The target is a density of 4.36 g/cm³ for ZnAl2Se4 (I-42m), to within 0.01 g/cm³. Runs with PBEsol+U in VASP at different values of the biaxial strain in the (110) plane are used to locate it. We were able to run the calculations at -2, -1, 0, +1 and +2 %, and at no other settings.

At 0 %, the starting point, the result is 4.43 g/cm³. Because stretching a crystal usually lowers its density, a result that is too high tells us which side of the range to try next. We therefore choose +2 % and obtain 4.29 g/cm³. Based on a linear estimate through the last two runs, the target should lie at about +1.0 %. At +1 %, the nearest available setting, the result is 4.36 g/cm³. This is within the tolerance of the target, so the search ends here.